Searching crystals of space group Cc for a given formation energy

The question: which of 8 crystals of space group Cc has a formation energy of -1.1074 eV/atom, within 0.0500 eV/atom? We calculate the formation energy with PBE in CP2K, one candidate at a time. Here is the mean nearest-neighbour distance for each candidate, taken from earlier calculations.

\begin{tabular}{lr}
\hline
candidate & mean nearest-neighbour distance (Å) \\
\hline
TaSbO5 & 1.9456 \\
TiGeN2O & 1.8180 \\
LaPd3I2N2 & 2.2395 \\
AlCuSeS & 2.3275 \\
AlGaInAs3 & 2.5159 \\
AlGa2Sb3 & 2.6979 \\
Zn4SnS6 & 2.3863 \\
Ga2CdO4 & 1.9227 \\
\hline
\end{tabular}

Earlier results give a guide for crystals of space group Cc: when the mean nearest-neighbour distance is larger, the formation energy is mostly higher as well.

We begin with AlGa2Sb3, which gives -0.1676 eV/atom. Above the target, so we choose LaPd3I2N2, whose mean nearest-neighbour distance of 2.2395 Å is smaller, and obtain -0.2136 eV/atom. Too high, so we move to a smaller mean nearest-neighbour distance and try TiGeN2O (1.8180 Å), which gives -1.1392 eV/atom. That is within the tolerance, so the search is over.